# MoSiGe (I4mm): volume per atom against biaxial strain in the (001) plane

Runs in GPAW 26.7.0 with PBEsol are used to find the biaxial strain in the (001) plane at which the volume per atom of MoSiGe (I4mm) comes to 14.4 Å³, to within 0.1 Å³. The choice is restricted to -3, -1.5, 0, +1.5 and +3 %.

A first run is made at 0 %. It gives 14.1 Å³.

So far the result is too low. It is known that stretching a crystal usually gives it more volume. The search therefore moves to +1.5 %, which gives 14.4 Å³.

That is within the tolerance, so the search ends here.